Share of Sc replaced by Hf as a control on the volume per atom of Sc2AlGa (Cmmm)

This section traces a search for the share of Sc replaced by Hf at which the volume per atom of Sc2AlGa (Cmmm) equals 18.45 Å³, within 0.02 Å³, based on MACE-MPA-0 calculations performed in MACE 0.3.16. It should be kept in mind that the calculations were restricted to 0, 25, 50, 75 and 100 %.

At 50 %, the initial run returns 18.64 Å³. Being above the target, this result calls for a second run to fix the direction. At 0 %, the value is 19.15 Å³. A straight line through the last two runs reaches the target at about 69 %. The nearest available setting is 75 %, which gives 18.52 Å³. The value approached the target but did not reach it. Moving on to 100 %, the result is 18.46 Å³. This meets the target of 18.45 Å³ within the tolerance, which concludes the search after four runs.